We look for the biaxial strain in the (001) plane that brings the volume per atom of SrCaTiMnO6 (Pmmm) to 11.70 Å³, to within 0.03 Å³, with PET-OMat-S calculations run in UPET. You can run the calculation at -1.5, -0.75, 0, +0.75 and +1.5 %, but at no other setting.

We start at 0 % and obtain 11.59 Å³.

So far the result is too low, and stretching a crystal usually gives it more volume. The search therefore moves to +0.75 % and obtains 11.71 Å³.

Done: +0.75 % gives 11.71 Å³, within the tolerance.

Interpolation between runs puts the exact value of 11.70 Å³ at about +0.687 %.